This section asks one question. What thickness of a film with (11-20) faces gives SiGeC (P3m1) a surface energy of 1.141 J/m², within 0.020 J/m²? Runs with PET-OMat-S in UPET settle it. Only the settings 5, 6.6, 8.3 and 9.9 Å are available for runs.

First, a run at 8.3 Å. It gives 0.910 J/m². This value is too low. With only one run, the direction is open. A second run at 5 Å gives 1.141 J/m². The value falls within the tolerance. The search took two runs in all.